Searching crystals that contain cobalt for the desired maximum atomic spin moment

This section follows a search through 10 crystals that contain cobalt for a maximum atomic spin moment of 0.83 μB, with a tolerance of 0.09 μB, where each candidate was calculated in turn with PBE in PySCF 2.15.1.

Earlier calculations give the density of states near the Fermi level of every candidate, and these values are collected in the following table.

```json
[
  {"candidate": "CoPd (CsCl type)", "DOS within 0.2 eV of the Fermi level (states/eV per atom)": 1.51},
  {"candidate": "GdCo5 (P6/mmm)", "DOS within 0.2 eV of the Fermi level (states/eV per atom)": 1.52},
  {"candidate": "FeCo (CsCl type)", "DOS within 0.2 eV of the Fermi level (states/eV per atom)": 0.60},
  {"candidate": "CoCuAg2 (P-6m2)", "DOS within 0.2 eV of the Fermi level (states/eV per atom)": 0.64},
  {"candidate": "ZnCoNiSn (P4mm)", "DOS within 0.2 eV of the Fermi level (states/eV per atom)": 0.51},
  {"candidate": "Fe2CoNi (P4/mmm)", "DOS within 0.2 eV of the Fermi level (states/eV per atom)": 1.16},
  {"candidate": "TiAlCo2 (P4/mmm)", "DOS within 0.2 eV of the Fermi level (states/eV per atom)": 0.42},
  {"candidate": "CoSi (CsCl type)", "DOS within 0.2 eV of the Fermi level (states/eV per atom)": 0.70},
  {"candidate": "TiCo2Bi (Heusler)", "DOS within 0.2 eV of the Fermi level (states/eV per atom)": 1.21},
  {"candidate": "CoMo (CsCl type)", "DOS within 0.2 eV of the Fermi level (states/eV per atom)": 1.11}
]
```

Among crystals that contain cobalt, a higher density of states near the Fermi level has mostly gone along with a larger maximum atomic spin moment in earlier results, which served as a guide in this search.

The first calculation, for Fe2CoNi, gives a maximum atomic spin moment of 2.95 μB. Being too high, the result leads to CoCuAg2, a candidate with a lower density of states near the Fermi level of 0.64 states/eV per atom. Its calculation gives 1.83 μB. To bring the value down, the search moves to a lower density of states near the Fermi level and takes TiAlCo2 (0.42 states/eV per atom), which gives 0.70 μB. From a straight line through the last two results, the target should lie at a density of states near the Fermi level of about 0.45 states/eV per atom. Among the remaining crystals, ZnCoNiSn, at 0.51 states/eV per atom, is closest and gives 0.79 μB. ZnCoNiSn meets the target with 0.79 μB, close to 0.83 μB, after four runs in all.